The task in this exercise is to find the biaxial strain in the (0001) plane that brings the volume per atom of SiC (R3m) to 10.73 Å³, to within 0.03 Å³, using r2SCAN as implemented in VASP. Calculations are available only at the following settings: 0, +1, +2 and +3 %.

At 0 %, the first result is 10.32 Å³.

Physics tells us that stretching a crystal usually gives it more volume. With the current value too low, the search moves to +2 %, which gives 10.71 Å³. We have reached the target of 10.73 Å³ within the tolerance, so we stop.